AlGaIn2Se6 (R3): the share of Se replaced by S required for a given band gap

Calculations with r2SCAN in the unnamed code were used to find the share of Se replaced by S at which AlGaIn2Se6 (R3) has a band gap of 1.5 eV, within 0.1 eV. Runs can only be carried out at the following settings: 0, 33.3, 50, 83.3 and 100 %.

At 50 %, the first run gave 0.7 eV. Too low a value was obtained, and one run does not show which way to go. A second run at 33.3 % gave 0.5 eV. The last step went the wrong way, so 100 %, on the other side, was run next. It gave 1.5 eV. This lies within the tolerance, and the search was stopped after three runs.